This brief looks among 11 crystals that contain aluminium for one with a volume per atom of 21.645 Å³, with a tolerance of 0.600 Å³. Runs use PBEsol in VASP 6.6.1, one candidate at a time.

Below, I list the known mean atomic mass of every candidate.

```
candidate	mean atomic mass (u)
AlFe7 (I4/mmm)	52.24
Al5In3Sb3As2P3 (Pm)	67.96
AlGa6InAs4P4 (P1)	61.48
ZnAlW2 (P4/mmm)	115.01
Al3Ga3As4P2 (P3m1)	54.31
AlAuF4 (Cmmm)	49.99
AlGaSbAs (P3m1)	73.35
Al2Ga3InN6 (P1)	38.50
Al2FeRu (P4/mmm)	52.72
Ti2NbAl12Mo (P4/mmm)	38.02
Ba2AlSbO6 (Fm-3m)	51.94
```

For crystals that contain aluminium, earlier results show mean atomic mass and volume per atom mostly rising together: a higher mean atomic mass usually means a larger volume per atom. I pick candidates accordingly.

Starting with Al5In3Sb3As2P3, I obtain 25.947 Å³. The result is above the target. Next is Ba2AlSbO6, whose mean atomic mass is lower at 51.94 u. It gives 12.549 Å³. Drawing a straight line through the last two points, I expect the target at a mean atomic mass of roughly 62.82 u. I pick AlGa6InAs4P4 (61.48 u) and get 22.016 Å³. It matches the target of 21.645 Å³, and I stop after three runs.